Using RPBE+D3(BJ) in the unnamed code, we search for the volume per atom at which the band gap of AlP (zinc blende) equals 1.65 eV to within 0.01 eV. We should keep in mind that runs are possible only at 19.437, 19.841, 20.246, 21.056 and 21.461 Å³.

Our first run is made at 21.461 Å³ and returns 1.77 eV. The first run was made at one end of the range of settings, and its value came out too high. Only settings on one side of it are left to try, so we turn next to 20.246 Å³, which gives 1.65 eV. That falls within the tolerance, so no further runs are needed, and the search is complete after two runs.